A search was undertaken among 11 crystals that contain silicon for a band gap of 4.80 eV, within 0.20 eV. Candidates are treated individually, with WC in SIESTA. The structures used here were relaxed beforehand with LDA.

The mean atomic mass of each candidate is already known and is listed in the following table.

```
candidate	structure	mean atomic mass (u)
CoNiSi4	C2/m	38
HfTi3Si8	C222	46
MgSiO3	Pbcn	20
Li4Si3GeO10	P1	19
Hf2Si	I4/mcm	128
MgSiO3	R-3	20
Li2Si2O5	Ccc2	17
TiSi	Pnma	38
NiPd4Pt3Si8	Pm	81
Li4SiGe3O10	P1	24
Li2SiGeO5	Cc	22
```

The choice among the candidates draws on earlier results for crystals that contain silicon, in which those with a higher mean atomic mass mostly have a smaller band gap. The first candidate is NiPd4Pt3Si8, whose band gap comes out as 0.00 eV. As the value is too low, the search moved to a lower mean atomic mass, taking Li4Si3GeO10 (19 u). The outcome was 4.71 eV. The result matches the target of 4.80 eV, so this is the crystal that was looked for.